The question here is at which biaxial strain in the (100) plane the strain normal to the plane of Sr2HfRuO6 (C2/m) reaches -0.6 %, within 0.1 %, and calculations with SevenNet-l3i5 in SevenNet are used to answer it. It should be kept in mind that the available settings are restricted to -2, -1, +1 and +2 %, and no calculation can be performed between or beyond them.

A first calculation at +2 % yields -1.2 %. It is known that a crystal that is stretched in a plane usually gets thinner across it. With the current value too low, this fixes the side on which the search must continue, and the run with -1 % returned 0.7 %. On a linear estimate based on the last two runs the target lies at roughly +1.1 %. Of the settings available, +1 % comes closest, and there the result is -0.6 %. This meets the target -0.6 % within the tolerance, which concludes the search after three runs.

A complete record of the runs, listed in the order of their execution, is given in the table below.

```
strain (%)  normal strain (%)
2                        -1.2
-1                        0.7
1                        -0.6
```